We searched 9 crystals that contain tellurium for a Fermi velocity of 7.44 ×10⁵ m/s within 0.10 ×10⁵ m/s, running LDA in CP2K 2026.2 on one candidate at a time. The structures had been relaxed beforehand with PBEsol. The table gives the mean atomic mass of each candidate, known in advance.

| candidate | mean atomic mass (u) |
|---|---|
| VAgTe2 (R-3m) | 104 |
| AgInTe2 (R-3m) | 119 |
| MnCrTe2 (P-3m1) | 91 |
| CrTe (NiAs type) | 90 |
| MnTe (NiAs type) | 91 |
| CdPbTe2 (R-3m) | 144 |
| ZnCrTe2 (R-3m) | 93 |
| Cr2SbTe (P-6m2) | 88 |
| AgSbTe2 (R-3m) | 121 |

For crystals that contain tellurium, a higher mean atomic mass had mostly come with a higher Fermi velocity in earlier results, so the search followed that trend.

For the first candidate, CrTe, the Fermi velocity came out as 3.77 ×10⁵ m/s. The value fell short of the target, so we moved to a higher mean atomic mass and took AgSbTe2 (121 u), which gave 7.50 ×10⁵ m/s. This was the crystal being looked for, and the search ended there.